## Which of the crystals of two elements has the required shear modulus

We look among 15 crystals of two elements for one with a shear modulus of 42 GPa, to within 4 GPa. Each candidate is calculated separately with SevenNet-l3i5 in SevenNet 0.13.0.

The table below lists the volume per atom of each candidate, taken from earlier calculations.

| candidate | structure | volume per atom (Å³) |
|---|---|---|
| MnZn3 | Cu3Au type | 13.993 |
| TiC | rock salt | 10.184 |
| CaPb3 | Cu3Au type | 30.839 |
| CdO | zinc blende | 17.133 |
| GeO2 | C2/m | 11.309 |
| Al5Ni2 | P6_3/mmc | 14.202 |
| Ti3Co5 | Im-3m | 12.274 |
| WO3 | P6/mmm | 15.700 |
| IrPb | P6/mmm | 22.117 |
| CuAu3 | Cu3Au type | 16.662 |
| AlN | wurtzite | 10.627 |
| Al3Cu5 | P-6m2 | 13.674 |
| GeO2 | P3_221 | 14.408 |
| InP | NiAs type | 21.726 |
| Si5Sn3 | Pm | 25.857 |

In earlier results for crystals of two elements, candidates with a larger volume per atom mostly showed a lower shear modulus. That trend guides the selection here.

Run 1: GeO2 (P3_221), giving 26 GPa. To bring the value up toward the target, we try a smaller volume per atom. Ti3Co5, at 12.274 Å³, gives 39 GPa. Target met: Ti3Co5 gives 39 GPa.